### Selecting from crystals of two elements by elastic constant C44

Which of the 8 crystals of two elements reaches an elastic constant C44 of 169 GPa, within 7 GPa? To answer this, PBE+SOC calculations in the unnamed code are run for one candidate at a time.

From earlier calculations, the volumes per atom of the candidates are as follows.

```
candidate  structure  volume per atom (Å³)
CdSe        wurtzite                  29.7
HfC        rock salt                  12.5
TlBr       rock salt                  38.5
BaSr3          Fm-3m                  56.3
HfN        rock salt                  11.7
TlCl       rock salt                  34.5
BaCa3          Fm-3m                  46.3
TiC        rock salt                  10.2
```

Guiding the choice is a trend seen in earlier results for crystals of two elements, where a larger volume per atom mostly goes with a lower elastic constant C44.

First in line is BaCa3, whose elastic constant C44 is 14 GPa.

Since the result is below the target, the next candidate has a smaller volume per atom. The choice is HfN (11.7 Å³), which gives 117 GPa.

The value lies below the target, so the search turns to a smaller volume per atom and takes TiC, at 10.2 Å³. This gives 168 GPa.

With this result, the crystal sought has been found.